Using PET-OMat-S in UPET, we look for the strain along [11-20] under uniaxial stress at which CdHgSeS (P3m1) reaches a volume per atom of 28.44 Å³, allowing a deviation of 0.01 Å³. We cannot choose the setting freely, because runs are possible only at -1.5, -0.75, 0, +0.75 and +1.5 %.

We start at +1.5 % and obtain 28.57 Å³. As stretching a crystal usually gives it more volume, and the present value is too high, the search moves towards 0 %. With this setting we obtain 28.44 Å³. This result is close enough to the target of 28.44 Å³, and the search stops after two runs.